This workflow looks for the strain along [001] under uniaxial stress that brings the band gap of Ba2NbBiO6 (Pmm2) to 1.350 eV, allowing a deviation of 0.005 eV, and answers the question with PBEsol calculations in VASP. Calculations are limited to a fixed set of settings, namely -2, -1, 0, +1 and +2 %.

Starting at 0 %, the workflow obtains 1.367 eV.

This is too high, and a single run does not show which way the setting should move, so a second run follows at +1 %. It gives 1.390 eV.

A straight line through the last two runs reaches the target at about -0.7 %. The nearest available setting is -1 %, which gives 1.347 eV.

This meets the target within the allowed tolerance, and the search ends with three runs in total.

For reference, the runs described so far are listed below in the order in which they were performed.

| strain (%) | band gap (eV) |
|---|---|
| 0 | 1.367 |
| 1 | 1.390 |
| -1 | 1.347 |